# Selecting among films that contain titanium by density of states near the Fermi level

The question is which of 8 films that contain titanium has a density of states near the Fermi level of 0.34 states/eV per atom, within 0.02 states/eV per atom. The density of states near the Fermi level is calculated with r2SCAN in VASP, for one candidate at a time. For each candidate, the mean nearest-neighbour distance is already known from earlier calculations. The following table gives these values.

| candidate | crystal structure | film | mean nearest-neighbour distance (Å) |
|---|---|---|---|
| HfTiC(010) | Cmmm | 7.6 Å | 2.17 |
| TiPdGe(10-10) | P-62m | 7.6 Å | 2.55 |
| Ti3Al2Ga(100) | C2/m | 8.4 Å | 2.77 |
| Hf3Ti2C5(010) | Immm | 6.8 Å | 2.21 |
| ZrTiSi3Ge(100) | C2 | 6.5 Å | 2.53 |
| TiSiGe(010) | Fdd2 | 6.5 Å | 2.60 |
| TiMoSi2(100) | Pmn2_1 | 5.9 Å | 2.44 |
| Hf2TiCN2(11-20) | P3m1 | 9.5 Å | 2.13 |

The choice is guided by earlier results. For films that contain titanium, those with a larger mean nearest-neighbour distance mostly show a higher density of states near the Fermi level. TiMoSi2(100) is the first candidate. Its density of states near the Fermi level is 0.69 states/eV per atom. Since this is too high, HfTiC(010) is chosen next. Its mean nearest-neighbour distance, 2.17 Å, is smaller. It gives 0.79 states/eV per atom. Against the rule of thumb, HfTiC(010) moved the result away from the target. So the mean nearest-neighbour distance is only a rough guide. The search goes on. We are above the target. We therefore move to a smaller mean nearest-neighbour distance. The candidate Hf2TiCN2(11-20) has 2.13 Å and gives 0.35 states/eV per atom. The value is close enough to 0.34 states/eV per atom. This crystal is therefore the answer.